Among 16 crystals of space group P4_2/mnm, one is sought with a formation energy of 1.371 eV/atom, within 0.090 eV/atom. Since each formation energy must be calculated with PBEsol in VASP, the candidates are taken one by one. For all candidates, the mean atomic mass is known in advance:

| candidate | mean atomic mass (u) |
|---|---|
| HgS | 116.33 |
| MgNb2O6 | 34.01 |
| NiF2 | 32.23 |
| Na3AuO3 | 44.85 |
| CoP2O6 | 24.10 |
| Ga3Os | 99.85 |
| Fe2TeO6 | 37.25 |
| Au2C | 135.32 |
| TiNi4As2 | 61.78 |
| TcO2 | 43.00 |
| Na3CuO3 | 25.79 |
| Nb2NiO6 | 37.83 |
| MnO2 | 28.98 |
| WS2 | 82.65 |
| CdS | 72.23 |
| Na3AgO3 | 32.12 |

Among crystals of space group P4_2/mnm, a higher mean atomic mass has mostly been found together with a higher formation energy in earlier results. The search makes use of this.

We begin with Na3CuO3, which gives -1.180 eV/atom.

The result falls short of the target. The next candidate therefore has a higher mean atomic mass: HgS (116.33 u), which gives -0.146 eV/atom.

The value is below the target, which points to a higher mean atomic mass. Accordingly, Au2C (mean atomic mass 135.32 u) is calculated and gives 1.367 eV/atom.

The result falls within the tolerance, and the search among the crystals stops here after three runs.